# Solving for the pressure at which GeS (GeS type) reaches a target shortest interatomic distance

The pressure is varied for GeS (GeS type). The aim is a shortest interatomic distance of 2.439 Å, with a tolerance of 0.007 Å. The unnamed code computes each run with PBE+D3(BJ). Only the following settings can be computed: -1, 0, 4.2 and 30 GPa.

At 0 GPa, the first run yields 2.462 Å. The value so far is too high. We know that pressure usually brings the atoms closer together. The next setting is therefore 4.2 GPa. It gives 2.435 Å.

This is within the tolerance. The search ends. An interpolation between the runs puts exactly 2.439 Å at about 3.58 GPa.